For Si3Ge3N8 (P-6), we seek the biaxial strain in the (0001) plane that yields a strain normal to the plane of −0.7 % to within 0.1 %, by means of PBEsol calculations in VASP 6.6.1. Runs are available exclusively at -2, -1, +1 and +2 %, and no intermediate settings were examined.

The first calculation, at −1 %, gives 0.4 %.

The result to date is too high. It is established that a crystal that is stretched in a plane usually gets thinner across it, so the search continues with +2 %, for which a value of −0.8 % is obtained. This value meets the target within the tolerance, and no further calculations are required.